We want the lattice parameter a of SbSeI (Pnma) to come to 8.7564 Å, within 0.0100 Å, and ask which share of Se replaced by S achieves this. The answer comes from PET-MAD-S 1.6+D3(BJ) calculations in UPET. We can carry out runs at 0, 25, 50, 75 and 100 % and at no other settings.

Starting at 25 %, we find 8.7162 Å. The value is too low, but from one run we cannot tell the direction. So we try 0 %, which gives 8.7614 Å. This result lies within the tolerance, which completes the search. For exactly 8.7564 Å, interpolation between the runs suggests a setting of about 2.8 %.